The aim here is to find the biaxial strain in the (0001) plane at which the band gap of Al2SeS (P3m1) reaches 1.20 eV within 0.01 eV, using PBE+D3(BJ) calculations in GPAW 26.7.0. Runs are available at -0.8, 0, +0.8 and +1.6 % and at no other settings, which means the setting in question can only be one of these.

At 0 %, the first value obtained is 1.30 eV.

As the result is too high and the direction of change is not yet known, the next run is placed at +1.6 %, which yields 1.20 eV.

That is close enough to 1.20 eV to fall within the tolerance, and no further runs were needed.